The question was which of 11 single layers has an electron affinity of 3.492 eV, to within 0.060 eV. I calculated the electron affinity for one candidate at a time with PBEsol in VASP 6.6.1.

Here are the band gaps of the candidates, as known from previous calculations:

| candidate | band gap (eV) |
|---|---|
| SbAsO4 | 3.5 |
| In2Sb6Te5Se6S | 0.5 |
| CuSbBr4 | 0.6 |
| Pt3SnSe8 | 1.0 |
| Ga2InSe3 | 1.7 |
| ZrHf4Se10 | 0.4 |
| Bi4Sb2Te3S6 | 0.7 |
| AlHS2 | 1.9 |
| C | 0.0 |
| CoNi2Cl6 | 0.3 |
| Sb2As2Te5S | 0.4 |

Within single layers, earlier results point to a smaller electron affinity for those with a larger band gap in most cases, so I used that as a guide.

1. The search began with CuSbBr4, giving 4.259 eV.
2. With the result too high, I turned to Ga2InSe3, which has a larger band gap (1.7 eV), and obtained 3.848 eV.
3. That is too high, so the next candidate had a larger band gap: AlHS2, at 1.9 eV. It gave 3.492 eV.

This crystal fits the target, so no further candidates needed checking.